We look among 12 crystals that contain zirconium for a Young's modulus of 49.64 GPa, within 9.00 GPa. The Young's modulus is computed for a single candidate at a time, using PET-OMat-S in UPET.

The formation energy of every candidate is already known from earlier calculations. Here they are.

```
candidate          formation energy (eV/atom)
ZrNb2MoN4 (Cm)                        -0.9187
ZrNbSi2 (Pmmm)                        -0.4255
Zr4CoIr7 (C2/m)                       -0.6690
ZrPdRuSi2 (I-4m2)                     -0.7674
ZrNi (CsCl type)                      -0.3607
Zr2Ti3N5 (Immm)                       -1.7456
Zr4HfN5 (I4/m)                        -1.8181
Zr2HfWSi4 (Pm)                        -0.6388
Zr2HfN3 (Immm)                        -1.8191
Zr3CN2 (Immm)                         -1.5601
ZrCr3CN3 (P3m1)                       -0.4403
Zr10Ge7 (P-31m)                       -0.8228
```

The choice follows a trend seen in earlier results for crystals that contain zirconium. In these crystals, the Young's modulus mostly falls as the formation energy rises. A higher formation energy usually means a lower Young's modulus.

For Zr2HfWSi4, the first candidate, the Young's modulus is 242.86 GPa.

That is too high. So the next crystal should have a higher formation energy. We pick ZrNi, with -0.3607 eV/atom. It gives 52.43 GPa.

That matches the target of 49.64 GPa. The search ends here, after two runs.